Sought is the one among 10 crystals that contain nitrogen whose Young's modulus equals 342 GPa within 10 GPa. Each candidate is calculated in turn with PET-OMAD-S using UPET. Listed below is the formation energy for each candidate, as found in earlier calculations.

```
candidate  structure  formation energy (eV/atom)
Al2InSbN2      I-4m2                      -0.232
ScIn3N4        Pm-3m                      -0.360
ScAl2InN4         Cm                      -1.091
HfTi2C2N       P-3m1                      -1.295
Sc4InN5         R-3m                      -1.631
GaIn2As2N       Imm2                      -0.050
InBPN           P3m1                      -0.195
Hf2NbCN2        Imm2                      -1.483
Ta3Mo3C5N         P2                      -0.422
ZrTiNbN3        P3m1                      -1.686
```

Since earlier results for crystals that contain nitrogen show a lower Young's modulus mostly where the formation energy is higher, the candidates are chosen with this in mind. Starting with ScAl2InN4, the calculation gives 173 GPa. For ZrTiNbN3, chosen for its lower formation energy of -1.686 eV/atom after a result that was too low, the calculation gives 337 GPa. That is close enough to 342 GPa, so the search stops after two runs.